The lattice parameter a of WN2 (P-6m2) depends on the share of N replaced by P. Runs with PET-OMat-S in UPET are used to find where it comes to 2.990 Å, within 0.020 Å. Runs can only be done at 0, 25, 50, 75 and 100 %. Nothing in between is available.

At 75 %, the first calculation yields 3.242 Å.

Too high so far, and one run alone gives no direction. At 25 %, the second run yields 3.038 Å.

The value moved toward the target without reaching it. Going further, to 0 %, gives 2.931 Å.

The search ends without a setting inside the tolerance. 2.990 Å falls between the results for 0 % and 25 %. Closest: 25 %, with 3.038 Å. Interpolating linearly between the two gives roughly 14 %.